The minimum direct gap of GaAlAs2 (R3m) depends on the strain along [0001] under uniaxial stress. Target: 0.670 eV, tolerance 0.009 eV. Each run is an LDA calculation in GPAW. Results can be obtained only for -2.25, -1.5, -0.75 and 0 %.

The first run is at -1.5 %. It gives 0.753 eV. Above target. We try -0.75 % to learn which way to move. It gives 0.825 eV.

The last two points, joined by a straight line, hit the target near -2.36 %. Next run: -2.25 %. Result: 0.674 eV. That meets the target of 0.670 eV within the tolerance. No further runs are needed.